## Comparing single layers against a target ionisation energy

The aim is to find, among 11 single layers, a crystal with an ionisation energy of 8.224 eV within 0.100 eV. Candidates are calculated one after another with HSE06 in the unnamed plane-wave code. These calculations start from structures that had already been relaxed with rVV10.

The table lists the band gap of each candidate, taken from earlier calculations.

```
candidate,band gap (eV)
GeSnBi4S8,1.195
HfTiGe2Te8,1.151
BN,5.661
In2SiS3,3.013
TiGaCl6,2.163
MnCl3,1.967
Sc2TeSe2,1.855
CoCl2,4.226
MnFeH4O4,1.670
PdPtTe4O10,1.583
PbBr2,3.747
```

For single layers, earlier results suggest that the band gap and the ionisation energy tend to rise together. Candidates with a larger band gap are therefore expected to have a higher ionisation energy.

Calculating GeSnBi4S8 first gives an ionisation energy of 6.399 eV. The result lies below the target. The next candidate therefore has a larger band gap: In2SiS3, at 3.013 eV, which gives 5.503 eV. For In2SiS3, the result moved away from the target. This shows that the band gap is not the whole story. The search goes on from here. To bring the value up, the search moves to a larger band gap. With 4.226 eV, CoCl2 is chosen, and it gives 8.259 eV. The search is complete. The 8.259 eV found for CoCl2 lies within the tolerance.